Finding the biaxial strain in the (001) plane that gives Al2Ga2InAs5 (I-4m2) a chosen density

For Al2Ga2InAs5 (I-4m2), the question is which biaxial strain in the (001) plane brings the density to 4.47 g/cm³ within 0.01 g/cm³. Calculations with SevenNet-l3i5 in SevenNet were used to find out. The calculations were limited to the settings 0, +1, +2 and +3 %. Any answer therefore refers to one of these values rather than to a point in between.

I started at +3 %, which gives 4.43 g/cm³. It is known that stretching a crystal usually lowers its density. As the result up to this point was too low, this pointed towards +2 %, which gave 4.47 g/cm³. As this falls within the tolerance, no further runs were needed.